Locating a wanted minimum direct gap among films that contain oxygen

The task is to find, among 9 films that contain oxygen, the one with a minimum direct gap of 4.14 eV within 0.20 eV. Calculations with HSE06 in the unnamed plane-wave code treat the candidates one by one. Earlier calculations give the mean nearest-neighbour distance of each candidate, as the following table lists.

| candidate | crystal structure | film | mean nearest-neighbour distance (Å) |
|---|---|---|---|
| BeO(101) | P4_2/mnm | 4.6 Å | 1.51 |
| Ga2O3(100) | Pbcn | 7.4 Å | 1.89 |
| LaZnPO(100) | P4/nmm | 6.0 Å | 2.32 |
| Ba2Sn3O8(110) | C2/m | 17.1 Å | 2.12 |
| Sr2TiO4(100) | I4/mmm | 7.7 Å | 2.07 |
| SnO2(110) | Pbcn | 3.7 Å | 1.96 |
| LaTaO4(110) | Cmc2_1 | 3.8 Å | 1.95 |
| Mg2V2O7(110) | C2/m | 15.1 Å | 1.76 |
| Ba4P2O(110) | Cmce | 9.7 Å | 2.78 |

The search relies on a trend from earlier results for films that contain oxygen: where the mean nearest-neighbour distance is larger, the minimum direct gap is mostly smaller. Mg2V2O7(110) comes first and gives 4.50 eV. That is too high, so the next candidate has a larger mean nearest-neighbour distance: Ga2O3(100), with a mean nearest-neighbour distance of 1.89 Å. It gives 4.22 eV. With this match, the search concludes after two runs.